### Identification of a crystal with a prescribed volume per atom among crystals of 5 elements

The task is to identify which of 12 crystals of 5 elements has a volume per atom of 12.57 Å³ within 0.50 Å³. Candidates are calculated one after another with WC, using SIESTA.

Known values of the mean atomic mass are collected for every candidate in the table below.

```json
[
  {"candidate": "Ga5InSb3AsP2 (Cm)", "mean atomic mass (u)": 80},
  {"candidate": "Ba2SrHfTi2O9 (P3m1)", "mean atomic mass (u)": 52},
  {"candidate": "KCaCO3F (P-6m2)", "mean atomic mass (u)": 23},
  {"candidate": "Cu2HgGeTe2S2 (Fmm2)", "mean atomic mass (u)": 90},
  {"candidate": "Ga5InSb3As2P (Cm)", "mean atomic mass (u)": 84},
  {"candidate": "Ga2In2SbAsP2 (Cm)", "mean atomic mass (u)": 78},
  {"candidate": "ScInSiGeO7 (P1)", "mean atomic mass (u)": 34},
  {"candidate": "Ga2AgAsSeS (C222_1)", "mean atomic mass (u)": 72},
  {"candidate": "BaSrHfTiO6 (Pmmm)", "mean atomic mass (u)": 55},
  {"candidate": "Al2Ga3InAs5N (Cm)", "mean atomic mass (u)": 64},
  {"candidate": "GaIn5Sb4AsP (Cm)", "mean atomic mass (u)": 103},
  {"candidate": "Ba2BiSbCl2O4 (Amm2)", "mean atomic mass (u)": 74}
]
```

Among crystals of 5 elements, earlier results indicate that the volume per atom is mostly larger where the mean atomic mass is higher. This trend was used in selecting candidates.

The search is started with Ga2In2SbAsP2, which gives 26.03 Å³.

With the result above the target, ScInSiGeO7 is selected next for its lower mean atomic mass of 34 u. This yields 12.27 Å³.

With 12.27 Å³, the value for ScInSiGeO7 lies within the tolerance of the target of 12.57 Å³, and the search is concluded.